A maximum zone-centre phonon frequency without LO shift of 249.4 cm⁻¹, within 10.0 cm⁻¹, is wanted from one of 11 crystals of space group I4/mmm. Calculations with r2SCAN in the unnamed code test the candidates one after another.

The mean nearest-neighbour distance of every candidate is known from earlier calculations. The table lists them.

```
candidate,mean nearest-neighbour distance (Å)
TiMo2,2.6942
VAl3,2.6475
Ag3Pd,2.8530
InCuAg2,2.8520
As2SeO2,2.2905
InNi2Cu,2.5911
Ta2CuIr,2.7815
P2SeO2,2.1951
Sb2SeO2,2.4390
TiH2,1.9079
Bi2SeO2,2.5133
```

A guide for crystals of space group I4/mmm: when the mean nearest-neighbour distance is larger, the maximum zone-centre phonon frequency without LO shift is mostly lower. Earlier results show this.

The first calculation, for P2SeO2, gives a maximum zone-centre phonon frequency without LO shift of 477.4 cm⁻¹.

That is too high. So we take a crystal with a larger mean nearest-neighbour distance: Sb2SeO2, at 2.4390 Å. It gives 420.1 cm⁻¹.

The result exceeds the target, so a larger mean nearest-neighbour distance is needed. InNi2Cu has 2.5911 Å and gives 249.2 cm⁻¹.

The target was 249.4 cm⁻¹, and this crystal meets it. We stop after three runs.